## Search over biaxial strain in the (001) plane for a prescribed mean nearest-neighbour distance in CrMoO6 (Amm2)

Calculations with PBEsol in VASP were used to find the biaxial strain in the (001) plane that brings the mean nearest-neighbour distance of CrMoO6 (Amm2) to 1.6816 Å within 0.0005 Å. The computed settings are restricted to -1.5, -0.75, 0, +0.75 and +1.5 %.

A first run was made at 0 %. It gives 1.6867 Å. The value obtained so far is too high, and stretching a crystal usually moves its atoms apart. The search therefore moved to -0.75 %, where the result is 1.6842 Å. A linear estimate based on the last two runs gives about -1.53 %. Of the available settings, -1.5 % is closest. It yields 1.6816 Å. The deviation from the target of 1.6816 Å is within the tolerance, and the search ends after three runs.